# Which pressure gives Al2GaInN4 (I-4) the band gap I want

The question here is which pressure gives Al2GaInN4 (I-4) a band gap of 3.39 eV, within 0.02 eV. I calculated it with HSE06@PBE in GPAW 26.7.0. I used structures that had already been relaxed with PBEsol. Runs are possible at 0, 2.5, 5, 7.5 and 10 GPa and at no other settings.

Starting at 0 GPa, I get 3.29 eV.

Since the starting setting was already an extreme one and the result was too low, I could only move in one direction. The next run, with 2.5 GPa, gives 3.39 eV.

This meets the target of 3.39 eV within the tolerance, and I stopped after two runs.